## Search among crystals of four elements for a target Debye temperature

The Debye temperature is calculated with PET-OMat-S in UPET 0.3.1 for one candidate at a time, until one of 8 crystals of four elements gives 419 K within 9 K. For each candidate, the volume per atom from previous calculations is shown in the table below.

| candidate | structure | volume per atom (Å³) |
|---|---|---|
| Ga6As4PN | Pmm2 | 20.902 |
| NiCu2Ir2Ru3 | C222 | 13.221 |
| TiVMnCu | P4mm | 13.113 |
| Li2FeCoAs2 | P-4m2 | 14.508 |
| MnFeNi5Pt | Immm | 11.865 |
| MnZn3Te3Se | Amm2 | 28.496 |
| LaAlAu3Ge | P2/m | 20.638 |
| MgZn2CdS4 | Amm2 | 22.334 |

Earlier results for crystals of four elements show that those with a larger volume per atom mostly have a lower Debye temperature. This is used to guide the choice of candidates.

First, Ga6As4PN is calculated. Its Debye temperature is 349 K. Since the value is too low, Li2FeCoAs2 is calculated next for its smaller volume per atom of 14.508 Å³. The result is 355 K. Too low. A smaller volume per atom is chosen next, that of MnFeNi5Pt (11.865 Å³), which yields 431 K. The linear estimate based on the last two results is a volume per atom of 12.282 Å³. TiVMnCu, with 13.113 Å³, is the closest candidate left, and 365 K is obtained. The search is recorded as unsuccessful after four runs. The volume per atom of the wanted crystal should lie between 11.865 Å³ and 13.113 Å³, as inferred from the results and the rule that guided the search. Among the untried candidates, none has a volume per atom in that range. Of the computed crystals, MnFeNi5Pt came closest, at 431 K.